The aim is a band gap of 1.023 eV, within 0.050 eV, among 10 crystals that contain bismuth. Each candidate gets its own r2SCAN calculation in VASP 6.6.1. Relaxation of the structures was done separately, with LDA, ahead of these runs. Below, each candidate with its mean atomic mass, which is known beforehand.

```
candidate         mean atomic mass (u)
Ag3Bi (P-6m2)                    133.1
Al4Ni8BiSb3 (Cm)                  72.0
Sr2NbBiO6 (Amm2)                  57.3
AgBiO2 (R-3m)                     87.2
AgBiO2 (P2_1/m)                   87.2
Ta2Nb2Bi3As (C2)                 156.2
TiPbBi2O6 (R3)                    76.9
MgMn2BiSb (P3m1)                  93.0
LiBiO3 (R-3c)                     52.8
LaMn2BiSb (P3m1)                 115.9
```

Within crystals that contain bismuth, earlier results mostly pair a higher mean atomic mass with a smaller band gap. The selection follows this.

The search starts with Ta2Nb2Bi3As, whose band gap comes out at 0.000 eV.

Too low. Next is LaMn2BiSb, which has a lower mean atomic mass (115.9 u), giving 0.000 eV.

Since this falls short, a candidate with a lower mean atomic mass is chosen: Al4Ni8BiSb3 (72.0 u), which returns 0.000 eV.

The result lies below the target, so the search moves to a lower mean atomic mass. LiBiO3, at 52.8 u, gives 1.062 eV.

Close enough to 1.023 eV. This crystal is the one, found after four runs.